**Searching crystals that contain hafnium for a target formation energy**

This memo tracks a search through 15 crystals that contain hafnium for a formation energy of -2.87 eV/atom, within 0.10 eV/atom. Each candidate is run separately with r2SCAN in VASP. Earlier calculations give the following mean nearest-neighbour distance for each candidate.

\begin{tabular}{lrr}
\hline
candidate & structure & mean nearest-neighbour distance (Å) \\
\hline
Hf2SiPbO8 & Pm & 1.956 \\
Hf4CoP & P4/mcc & 2.669 \\
HfTa2Nb2C5 & R3m & 2.241 \\
ZrHf2NbO8 & P-42m & 2.034 \\
ZrHfTi2N4 & Cmme & 2.176 \\
HfWO5 & Pmn2\_1 & 1.889 \\
HfWSiC & R3m & 2.290 \\
ZrHf3AsC3 & Pmmm & 2.353 \\
HfTiPt2S8 & C2/m & 2.425 \\
Hf2TiSiO8 & I-4m2 & 1.778 \\
HfTaAlC & P-3m1 & 2.378 \\
HfGeSO2 & P4/mmm & 2.284 \\
Hf2WMoSi8 & Cmm2 & 2.620 \\
Hf2TiCN2 & P3m1 & 2.204 \\
HfSiO4 & P6\_3mc & 1.670 \\
\hline
\end{tabular}

Earlier results for crystals that contain hafnium show that a larger mean nearest-neighbour distance mostly goes with a higher formation energy. We use that to guide the choice.

Starting with HfTaAlC, we get a formation energy of -0.72 eV/atom.

That is too high, so we move to a crystal with a smaller mean nearest-neighbour distance: HfWO5, at 1.889 Å. It gives -2.87 eV/atom.

This crystal fits the requirement, which wraps up the search after two runs.